## Finding the biaxial strain in the (0001) plane that gives Al2Cu (P-3m1) a set maximum zone-centre phonon frequency without LO shift

At which biaxial strain in the (0001) plane would the maximum zone-centre phonon frequency without LO shift of Al2Cu (P-3m1) come to 352.28 cm⁻¹, within 0.50 cm⁻¹? We answered this with r2SCAN runs in VASP. Runs were possible only at -2, -1, 0, +1 and +2 %.

The first run, at 0 %, gave 354.46 cm⁻¹. The value was above the target, and the direction was not yet known, so we tried -2 % next. This gave 359.10 cm⁻¹.

A linear estimate from the last two runs put the target near +0.9 %, so we ran at +1 %, the closest setting available. It gave 352.09 cm⁻¹. It was within the tolerance, so the search stopped there.